**Screening crystals of space group R-3 that contain oxygen by net spin moment per atom**

Which of 12 crystals of space group R-3 that contain oxygen has a net spin moment per atom of 0.48 μB, within 0.03 μB? We calculate the net spin moment per atom candidate by candidate with PBEsol in GPAW 26.7.0.

For each candidate, the mean nearest-neighbour distance is known from earlier calculations. The table lists these values.

| candidate | mean nearest-neighbour distance (Å) |
|---|---|
| CaLa2CrO6 | 2.039 |
| Mn3WO6 | 1.968 |
| CaMnC2O6 | 1.487 |
| CdFeC2O6 | 1.475 |
| CaLa2FeO6 | 2.025 |
| TiNiO3 | 1.906 |
| CaLu2CrO6 | 2.010 |
| TiCoO3 | 1.908 |
| ZrMnO3 | 2.049 |
| CaY2CrO6 | 2.015 |
| TiFeO3 | 1.926 |
| BaNi2Bi2O8 | 2.033 |

Among crystals of space group R-3 that contain oxygen, a larger mean nearest-neighbour distance has mostly gone together with a smaller net spin moment per atom in earlier results, and the search makes use of this. We begin with ZrMnO3 and find 0.00 μB. The result lies below the target. We move to a smaller mean nearest-neighbour distance and choose TiNiO3 (1.906 Å), which yields 0.40 μB. Since the result is too low, we go to a smaller mean nearest-neighbour distance: CaMnC2O6, at 1.487 Å, gives 0.50 μB. This crystal matches the target of 0.48 μB, and the search stops after three runs.